The question was which of 10 films with (001) faces comes to an ionisation energy of 7.4 eV, within 0.1 eV. I calculated the ionisation energy one candidate at a time with r2SCAN in VASP.

For each candidate, the mean nearest-neighbour distance is known from earlier calculations. Here they are:

| candidate | crystal structure | film | mean nearest-neighbour distance (Å) |
|---|---|---|---|
| Cs2Se(001) | Pnma | 16.0 Å | 3.533 |
| YWN3(001) | C2/c | 5.8 Å | 1.937 |
| Ta2CoO6(001) | P4_2/mnm | 9.0 Å | 1.881 |
| ZrGeO4(001) | I4_1/a | 7.9 Å | 1.833 |
| PbF2(001) | P4_12_12 | 12.1 Å | 2.288 |
| RuTe2(001) | Pa-3 | 9.6 Å | 2.583 |
| BaWO4(001) | I4_1/a | 12.5 Å | 1.948 |
| CaSe(001) | rock salt | 8.8 Å | 2.934 |
| MgZnO2(001) | I4_1/amd | 6.4 Å | 2.098 |
| Ag4WO4(001) | I4/mmm | 7.3 Å | 2.109 |

The choice was guided by earlier results for films with (001) faces, where those with a larger mean nearest-neighbour distance mostly have a lower ionisation energy.

To begin with I took RuTe2(001), which gave 4.9 eV. The value fell short, so I went on to ZrGeO4(001), whose mean nearest-neighbour distance of 1.833 Å is smaller. It came out at 7.8 eV. The last two results, joined by a straight line, point to a mean nearest-neighbour distance of about 1.936 Å. Among the remaining crystals YWN3(001) is closest, with 1.937 Å, and it gave 5.4 eV. Being too low, the result pointed to a crystal with a smaller mean nearest-neighbour distance. That was Ta2CoO6(001), at 1.881 Å, with a result of 6.0 eV. No match turned up. Based on the rule behind the search and on what we have so far, the mean nearest-neighbour distance of the crystal we are after ought to lie between 1.833 Å and 1.881 Å. The untried candidates all fall outside that range, so the search stops here, with ZrGeO4(001) at 7.8 eV as the closest result.